## Searching crystals of space group I-4 for a chosen minimum direct gap

So here's the problem: of 13 crystals of space group I-4, which one has a minimum direct gap of 1.562 eV, to within 0.200 eV? We'll compute the minimum direct gap one candidate at a time, with PBEsol in Quantum ESPRESSO. We can start from what earlier calculations tell us, namely the mean nearest-neighbour distance of each candidate:

```
candidate	mean nearest-neighbour distance (Å)
GeSnSe4	2.4013
BPS4	1.9468
BeMoO4	1.6394
Al2CuAuSe4	2.4223
Al2CdSe4	2.4378
BAsO4	1.5146
AlPSe4	2.2577
LiSiBO4	1.5744
Ga2CdSe4	2.4515
SiGeO4	1.6494
Si5PbN8	1.7605
In2CdSe4	2.6067
Al2GaInN4	1.9343
```

The choice is guided by earlier results for crystals of space group I-4, in which a larger mean nearest-neighbour distance mostly came with a smaller minimum direct gap. The first candidate is Ga2CdSe4, which gives 1.351 eV. Since that's too low, we look for a smaller mean nearest-neighbour distance. For GeSnSe4 the mean nearest-neighbour distance is 2.4013 Å, and the result is 1.136 eV. The rule of thumb doesn't hold for GeSnSe4: the result got further from the target, so other things matter besides the mean nearest-neighbour distance. Since that's too low, we look for a smaller mean nearest-neighbour distance. For BPS4 the mean nearest-neighbour distance is 1.9468 Å, and the result is 2.276 eV. If we draw a straight line through the last two points, the target sits at a mean nearest-neighbour distance near 2.2315 Å. The closest remaining candidate is AlPSe4, at 2.2577 Å, which gives 1.514 eV. So this crystal is the match, and the search ends after four runs.